Required pressure for a given lattice parameter a of ZrCdAu6Se6 (R3)

I need the pressure at which ZrCdAu6Se6 (R3) has a lattice parameter a of 7.15 Å, with a tolerance of 0.03 Å. To find it I ran PBEsol calculations in VASP 6.6.1 at several settings. Only the following settings can be run: 0, 2, 4 and 6 GPa.

My first setting was 0 GPa, which gives 7.71 Å.

Status: the value is too high. From physics, pressure usually shortens the lattice parameters. I therefore ran 4 GPa next, which returned 7.17 Å. That is within tolerance, so I stopped there.